## Mean nearest-neighbour distance of Ge (diamond) as a function of share of Ge replaced by Si

For Ge (diamond), the mean nearest-neighbour distance is to be brought to 2.3673 Å within 0.0050 Å by choosing the share of Ge replaced by Si. Runs use MACE-MPA-0 in MACE 0.3.16. The available settings are 0, 12.5, 62.5, 75 and 100 %, and no others.

The first run, at 12.5 %, gives 2.4384 Å.

That is too high, and one run does not show which way to go. A second run at 0 % gives 2.4765 Å.

Further from the target than before. Reversing direction, the run at 62.5 % gives 2.3906 Å.

The last two runs, joined by a straight line, point to about 79 %. The run is made at 75 %, the nearest setting, and gives 2.3833 Å.

Right direction, too short a step. At 100 %, further on, the value is 2.3675 Å.

That is within the tolerance, so the search ends here.